At what pressure does the lattice parameter a of AlGa2Sb3 (Imm2) come to 4.2261 Å, within 0.0070 Å? The runs below, done with PET-MAD-S 1.6+D3(BJ) in UPET, answer this. Keep in mind that we can run it at 0, 1.5, 3, 4.5 and 6 GPa, and at no other setting.

The first run, at 0 GPa, gave 4.3287 Å. The value so far is too high. Since pressure usually shortens the lattice parameters, the next setting belongs on the side that corrects this, so I tried 1.5 GPa, which gives 4.2896 Å. A straight line through the last two runs reaches the target at about 3.9 GPa. The nearest setting available is 4.5 GPa, which gave 4.2244 Å. This result is close enough to 4.2261 Å, so no further runs are needed. The search took three runs in total.